## The formation energy of crystals that contain gallium: a search for a set value

The task is to find a crystal with a formation energy of -0.4909 eV/atom, within 0.0400 eV/atom. There are 12 crystals that contain gallium to choose from. We calculate them one by one with LDA in VASP. Earlier calculations give the volume per atom of each candidate. The table below lists them.

```
candidate           volume per atom (Å³)
KGaCuAs2 (P-4m2)                    24.0
GaInSb2 (Cm)                        30.7
Ga6Sb2As3P (Pmm2)                   23.4
GaInP2 (P3m1)                       22.2
YGaPt (P-62m)                       18.6
TaGaCd2Bi4 (Pmm2)                   33.4
Al2GaAsP2 (Imm2)                    20.8
Ga3InSb4 (P-43m)                    29.3
LiGaCdPt (F-43m)                    15.1
ScAlGa2S6 (R3)                      18.1
Ga3In2Bi2As3 (R3m)                  27.5
Ga4Sb2AsN (R3m)                     22.0
```

We choose the next candidate with a rule from earlier results. For crystals that contain gallium, the formation energy is mostly higher when the volume per atom is larger.

First we calculate Ga3InSb4. Its formation energy is -0.0973 eV/atom.

This lies above the target. So we move to a smaller volume per atom. KGaCuAs2 has 24.0 Å³ and gives -0.2051 eV/atom.

The value is above the target. Next comes Ga4Sb2AsN, whose volume per atom is smaller at 22.0 Å³. The result is 0.0155 eV/atom.

The result for Ga4Sb2AsN moved away from the target, against the rule of thumb. So the volume per atom is not all that counts. We continue the search. Because the value is too high, the search turns to LiGaCdPt, which has a smaller volume per atom (15.1 Å³). The calculation gives -0.5268 eV/atom.

This is the crystal we want. It took four runs to find it.